## Searching crystals that contain tellurium for a chosen effective hole mass

Using r2SCAN+rVV10 in VASP 6.6.1, we calculate the effective hole mass of 14 crystals that contain tellurium one at a time until one reaches 0.69 mₑ, within 0.03 mₑ.

The table lists the minimum direct gap of every candidate, taken from earlier calculations.

```
candidate	minimum direct gap (eV)
Na2Cu2TeSe (P4mm)	0.8
WMoTeSe3 (Cm)	1.2
SnBiSbTe4 (R-3m)	0.5
IrTe6Br3 (R-3c)	1.4
GeSb2Te2Se2 (R3m)	0.7
Pb4TeSe3 (P4mm)	0.4
AsTeI (P3m1)	1.3
As4Te3S3 (Cm)	0.7
Sc2TeSe2 (R3m)	1.4
Sn8TeSe7 (Cm)	1.1
LiYTe2 (R-3m)	2.4
Mo4Te7Se (Cm)	1.0
Pb4TeSe2S (Pm)	0.6
CdTe (zinc blende)	1.2
```

The choice follows a trend seen in earlier results for crystals that contain tellurium. Those with a larger minimum direct gap mostly have a larger effective hole mass.

Our first choice, CdTe, yields 0.20 mₑ.

The value is too low. Next comes IrTe6Br3, whose minimum direct gap of 1.4 eV is larger, and it gives 0.68 mₑ.

So this is the crystal we want. The search takes two runs in total.